We look for the biaxial strain in the (110) plane that brings the volume per atom of AlAs (zinc blende) to 24.081 Å³, with a tolerance of 0.040 Å³. The calculations use PBE as implemented in VASP. Runs are only possible at the following settings: -0.75, 0, +0.75 and +1.5 %.

The first run, at 0 %, gives 23.545 Å³.

It is well established that stretching a crystal usually gives it more volume. With the current value too low, the sensible next choice is +1.5 %, and it yields 24.059 Å³. Since this lies within the tolerance, no further runs are needed.